Search among crystals that contain oxygen for a given Young's modulus

Among 13 crystals that contain oxygen, one with a Young's modulus of 216.14 GPa, within 7.00 GPa, is to be found. Candidates are calculated one at a time with PBEsol in the unnamed code. Known formation energy of the candidates, from previous calculations:

```
candidate   structure  formation energy (eV/atom)
ScWO4            Cmmm                      -2.694
Li3Al2GaO6         Cm                      -2.294
Pb2TeO5          C2/m                      -1.034
BaSrTi2O6         R3m                      -3.235
CeO2         fluorite                      -3.503
Ba3InO          Pm-3m                      -1.282
Lu2ScAlO6        C2/m                      -3.411
CdSbO3             R3                      -1.244
Ba2NbGaO6      P4/mmm                      -2.739
Lu3NbO7          Cmcm                      -3.326
LuWO4            Cmmm                      -2.647
LaWO4            Cmmm                      -2.537
ZnCd2O3        Cmc2_1                      -1.166
```

The choice was guided by earlier results for crystals that contain oxygen: where the formation energy is higher, the Young's modulus is mostly lower.

The first candidate is Li3Al2GaO6, with a Young's modulus of 111.90 GPa. Below target, so the next candidate has a lower formation energy: Lu2ScAlO6 at -3.411 eV/atom, giving 191.44 GPa. Too low. Next comes CeO2, whose formation energy is lower (-3.503 eV/atom). Result: 211.33 GPa. With this, a crystal matching the target of 216.14 GPa is identified. The search ends here.